### Matching a wanted shear modulus within crystals of two elements

We search 8 crystals of two elements for a shear modulus of 54.48 GPa, allowing 2.00 GPa. The shear modulus of each candidate is computed separately with PET-OMat-S in UPET.

Known values of the volume per atom, from earlier calculations, are as follows:

| candidate | volume per atom (Å³) |
|---|---|
| AgMo (Cmmm) | 16.431 |
| CdSb2 (Pna2_1) | 37.487 |
| Fe4Ni (I4/mmm) | 11.562 |
| WSi2 (P6_222) | 13.621 |
| Co3Au5 (P4mm) | 15.433 |
| InSb (I-4m2) | 28.277 |
| ZnAu5 (R32) | 17.522 |
| YHg (CsCl type) | 25.849 |

In earlier results for crystals of two elements, the volume per atom and the shear modulus mostly moved in opposite directions, with a larger volume per atom matching a lower shear modulus. This informs which candidate comes next. The first result, for ZnAu5, is 17.33 GPa. The value is short of the target, so we pick Fe4Ni, whose volume per atom is smaller at 11.562 Å³. The calculation gives 55.12 GPa. This is within the tolerance, so this crystal is the one sought.